So here's the problem: for CaF2 (fluorite), what biaxial strain in the (001) plane gives a maximum zone-centre phonon frequency without LO shift of 319.8 cm⁻¹, to within 0.9 cm⁻¹? We'll work it out with PBEsol calculations in VASP. Runs exist for -1.5, -1, -0.5 and 0 %. Those are the only settings we can pick from.

We start at −0.5 % and get 326.1 cm⁻¹. The result is too high. To find out which direction helps, we make a second run at −1 %, which comes out at 331.7 cm⁻¹. If we draw a straight line through the last two runs, it reaches the target at about +0.06 %. The nearest setting we can use is 0 %, and that gives 319.5 cm⁻¹. Since this is within the tolerance of the target value, there is no need for another run.